This exercise looks for an ionisation energy of 6.285 eV, within 0.100 eV, among 12 films with (010) faces. Candidates are run one after the other with HSE06@PBE in GPAW. Structure relaxation was done separately, with PBE, before these runs. Known values of the band gap from earlier calculations are given for all candidates in the table below.

| candidate | crystal structure | film | band gap (eV) |
|---|---|---|---|
| Li2ZrO3(010) | C2/c | 4.5 Å | 3.6 |
| ZnGeN2(010) | Pna2_1 | 13.0 Å | 2.8 |
| TeO2(010) | P2_12_12_1 | 5.1 Å | 4.5 |
| ZrO2(010) | – | 10 Å, O at the surface | 5.0 |
| SiGeO4(010) | P2_12_12 | 4.7 Å | 5.6 |
| Ge2Sn2Te3Se(010) | Cm | 4.3 Å | 1.2 |
| SnSiO4(010) | Cmmm | 13.0 Å | 3.1 |
| BiSeCl(010) | Pnma | 4.2 Å | 3.2 |
| Ga2Te3(010) | Cc | 6.4 Å | 1.2 |
| Cd4Se3S(010) | Cm | 6.5 Å | 2.5 |
| Ag2S(010) | Cmcm | 14.8 Å | 2.2 |
| AlGa5P6(010) | Cm | 17.5 Å | 1.8 |

Earlier results for films with (010) faces suggest a rule. Those with a larger band gap mostly show a higher ionisation energy, and this steers the choice.

The search begins with ZnGeN2(010), which gives 6.960 eV. The result exceeds the target. We pick a crystal with a smaller band gap, Ag2S(010) at 2.2 eV, and obtain 6.287 eV. The result matches the target of 6.285 eV, so this is the crystal sought. The search ends after two runs.